Task: find the share of As replaced by P at which the lattice parameter a of AlInAs2 (P-4m2) reaches 4.003 Å, within 0.007 Å. Calculations use PBEsol in VASP. The available settings are limited to 0, 25, 50, 75 and 100 %, and no runs are possible in between.

At 25 %, the first calculation yields 4.118 Å. Too high. With one point the trend is unknown, so 50 % is tried next, giving 4.080 Å. Not far enough yet. At 75 %, further along, the value is 4.044 Å. Correct direction, insufficient step. Continuing to 100 % gives 4.008 Å. The search ends here, since the result is close enough to the target. Total: four runs.